# The density of Sn (diamond) as a function of pressure

Calculations with PET-OMAD-S in UPET serve to find the pressure that brings the density of Sn (diamond) to 6.128 g/cm³, to within 0.030 g/cm³. Calculations are available only at 0, 2, 4 and 6 GPa, so the answer must be chosen from these settings.

The first run, at 0 GPa, gives 5.666 g/cm³. It is known that pressure raises the density. The present value is too low, so the search moves to 2 GPa and obtains 5.931 g/cm³. A straight line through the two latest results gives about 3.5 GPa for the target. The nearest available setting, 4 GPa, yields 6.148 g/cm³. This meets the target of 6.128 g/cm³ within the tolerance, and no further runs are needed.